We looked for the biaxial strain in the (001) plane that brings the effective hole mass of TiSi2O6 (C2) to 2.983 mₑ (tolerance 0.020 mₑ), calculating with PBE in ABINIT 10.8.3. Only -1.5, -0.75, 0, +0.75 and +1.5 % can be used as settings for the runs.

The run at 0 % comes out at 2.693 mₑ. The value lies below the target, so a second point at +0.75 % was calculated to fix the direction. It gives 2.802 mₑ. Drawing a straight line through the last two results suggests about +2.00 %. The nearest setting we can use is +1.5 %, giving 2.980 mₑ. That falls within the tolerance, which ends the search after three runs.